**Finding the biaxial strain in the (001) plane that gives Si3Ge4Sn (Cm) a target mean nearest-neighbour distance**

At which biaxial strain in the (001) plane does the mean nearest-neighbour distance of Si3Ge4Sn (Cm) reach 2.479 Å, within 0.001 Å? This is answered here by calculations with GFN1-xTB in tblite. For reference, the available settings are -0.8, 0, +0.8 and +1.6 %, and no others.

We begin at -0.8 %, which gives 2.465 Å. It is known that stretching a crystal usually moves its atoms apart. With the current value too low, the next setting to try is 0 %, which yields 2.470 Å. A straight line through the last two runs reaches the target at about +1.44 %. The nearest available setting is +1.6 %, which gives 2.479 Å. This lies within the tolerance, so the search ends after three runs.